## Search among crystals that contain aluminium for a target bulk modulus

This search looked among 17 crystals that contain aluminium for one with a bulk modulus of 38.0 GPa, within 7.0 GPa, calculating one candidate after another with PBEsol in VASP 6.6.1. Each candidate's volume per atom, known from previous calculations, is shown in the table below.

<table>
<tr><th>candidate</th><th>structure</th><th>volume per atom (Å³)</th></tr>
<tr><td>SrAlS2F</td><td>P4/mmm</td><td>17.462</td></tr>
<tr><td>AlInAsP</td><td>Pmn2_1</td><td>24.057</td></tr>
<tr><td>Al2CoCu</td><td>Heusler</td><td>12.041</td></tr>
<tr><td>AlFe2Sn</td><td>Heusler</td><td>12.973</td></tr>
<tr><td>AlGa4As4P</td><td>Imm2</td><td>22.195</td></tr>
<tr><td>AlIn2AsN2</td><td>I-4m2</td><td>16.775</td></tr>
<tr><td>NbAlRh2</td><td>P4/mmm</td><td>14.222</td></tr>
<tr><td>Al4PN3</td><td>P-43m</td><td>12.618</td></tr>
<tr><td>AlFe2Si</td><td>Heusler</td><td>10.698</td></tr>
<tr><td>AlIn3Sb2P2</td><td>Cmm2</td><td>28.317</td></tr>
<tr><td>Al2CO</td><td>I-42d</td><td>11.224</td></tr>
<tr><td>TiNbAl6</td><td>C2/m</td><td>15.617</td></tr>
<tr><td>AlInBi2</td><td>P-4m2</td><td>34.862</td></tr>
<tr><td>Al4SbAs2P</td><td>Pm</td><td>23.698</td></tr>
<tr><td>Zn3Al3As2PS3</td><td>Cm</td><td>20.668</td></tr>
<tr><td>ThAl2</td><td>P6/mmm</td><td>22.809</td></tr>
<tr><td>AlB3AsP3</td><td>P3m1</td><td>14.041</td></tr>
</table>

Previous results for crystals that contain aluminium indicated that the bulk modulus mostly fell as the volume per atom rose, those with a larger volume per atom having a lower bulk modulus. The search followed this.

1. For Al4SbAs2P, the first candidate, the bulk modulus came out as 69.5 GPa.
2. Being too high, the result pointed to a larger volume per atom. AlIn3Sb2P2 (28.317 Å³) was calculated next and gave 55.4 GPa.
3. A linear estimate from the last two results pointed to a volume per atom of about 34.017 Å³. The nearest remaining candidate was AlInBi2 (34.862 Å³), which gave 38.8 GPa.

This crystal met the target within the tolerance, so the search ended here.